Calculations with r2SCAN in VASP 6.6.1 are used to find the pressure at which the volume per atom of InAu2 (P6_3/mmc) equals 17.3 Å³ to within 0.1 Å³. Only the settings 0, 5, 10 and 15 GPa were available for the runs.

With 5 GPa as the first setting, the result is 18.4 Å³. It is known that pressure lowers the volume per atom. With the present value too high, the next run therefore uses 10 GPa, which yields 17.8 Å³. According to a linear estimate from the last two runs, the target lies near 14.2 GPa. The closest available setting, 15 GPa, gives 17.3 Å³. With this value inside the tolerance, the search is complete after three runs.